To find which of 9 crystals that contain lithium has a mean nearest-neighbour distance of 2.75 Å within 0.03 Å, I calculated the mean nearest-neighbour distance for one candidate at a time with PBE in the unnamed code.

The mean atomic mass of each candidate, known in advance, is listed here.

```
candidate  structure  mean atomic mass (u)
Li2MnCoP2      P-4m2                 31.62
NaLiI6O16        P-4                 43.64
LiGaO2          R-3m                 27.17
Li2ClF          P3m1                 17.08
LiZnPt2       P4/mmm                115.62
LiHF2           R-3m                 11.49
RbLi2Au3       P-3m1                115.04
LiSn2As2        R-3m                 78.84
LiTi2S4       spinel                 32.99
```

A rule of thumb from earlier work on crystals that contain lithium: where the mean atomic mass is higher, the mean nearest-neighbour distance is mostly larger. This guides the choice here.

Starting with LiHF2, the result is 1.37 Å. That is too low, so the next candidate should have a higher mean atomic mass: RbLi2Au3, with 115.04 u. It gives 2.80 Å. Too high. A lower mean atomic mass should help, so LiSn2As2 is next, with a mean atomic mass of 78.84 u, and it gives 2.75 Å. So this crystal is the one, found after three runs.